We want the biaxial strain in the (0001) plane that brings the density of InCu3O2 (R-3m) to 6.021 g/cm³, give or take 0.010 g/cm³. Calculations with PET-OMAD-S, run in UPET 0.3.1, are used to find it. Worth bearing in mind that runs are limited to -1.6, -0.8, 0, +0.8 and +1.6 %.

A first calculation at -0.8 % comes out at 6.161 g/cm³. Current result too high. Physically, stretching a crystal usually lowers its density. That points towards +0.8 %, which returns 6.062 g/cm³. By a linear estimate the target sits at about +1.46 %, so the next run is at the nearest available setting, +1.6 %. Result: 6.019 g/cm³. This meets the target of 6.021 g/cm³ to within the tolerance, and the search ends.